**Determination of the biaxial strain in the (0001) plane that gave PtBi2 (P31m) the wanted density**

Calculations with PBEsol in VASP were run to find the biaxial strain in the (0001) plane that brought the density of PtBi2 (P31m) to 13.275 g/cm³ within 0.020 g/cm³. Runs were restricted to -4.5, -3, -1.5 and 0 %.

A first calculation at -4.5 % returned 13.679 g/cm³.

It was known that stretching a crystal usually lowers its density. As the current value was too high, the search moved to -3 %, which gave 13.547 g/cm³.

A linear estimate from the last two results put the target at about +0.1 %. The run was made at 0 %, the closest setting, and gave 13.281 g/cm³.

The result met the target of 13.275 g/cm³ within the tolerance, so no further runs were made.